This section follows a search for the pressure that gives NaCNO (R3m) a volume per atom of 12.181 Å³, within 0.200 Å³, the volume per atom being calculated with r2SCAN in GPAW 26.7.0. The search is confined to the settings 0, 2, 4 and 8 GPa, since these are the only ones at which a run can be made.

A first calculation at 2 GPa yields 13.098 Å³.

It is known that pressure lowers the volume per atom. With the current value too high, this fixes the side on which the search must continue, and the run with 8 GPa returned 11.609 Å³.

The last two runs, joined by a straight line, suggest that the target is reached at about 5.7 GPa. We therefore take 4 GPa, the nearest setting, and obtain 12.490 Å³.

Although the results for 4 GPa and 8 GPa, which are neighbours among the available settings, bracket 12.181 Å³, neither falls within the tolerance, and the search closes without success. The closer result belongs to 4 GPa, at 12.490 Å³, and a linear interpolation places the target at roughly 5.4 GPa.